The search concerned 11 crystals that contain aluminium. A band gap of 0.49 eV, with a tolerance of 0.06 eV, was to be found, and the candidates were calculated one at a time at the WC level with FLEUR. All structures had been relaxed previously, using r2SCAN. The mean atomic mass, already known for each candidate, is listed in the following table.

| candidate | mean atomic mass (u) |
|---|---|
| YSc2AlInN5 (Imm2) | 39.1 |
| Y3AlInN5 (Imm2) | 47.9 |
| Al2Ga2SbAs3 (Pm) | 67.5 |
| AlGaIn2O6 (P-6m2) | 42.2 |
| AlNi2 (I4/mmm) | 48.1 |
| TiNbAl5Cu (P4/mmm) | 42.4 |
| BaAl4 (I4/mmm) | 49.1 |
| HfAlNi (P-62m) | 88.1 |
| AlAgTeSe (I2_12_12_1) | 85.4 |
| GaAlP2 (R3m) | 39.7 |
| Zr5AlSn3 (P6_3/mcm) | 93.2 |

The selection is guided by earlier results for crystals that contain aluminium, in which a higher mean atomic mass mostly went with a smaller band gap.

For HfAlNi, calculated first, the result was 0.00 eV.

Since the last result was too low, a candidate with a lower mean atomic mass was taken. For Al2Ga2SbAs3 (67.5 u), 0.50 eV was obtained.

This crystal is therefore the one that was sought, and the search is ended.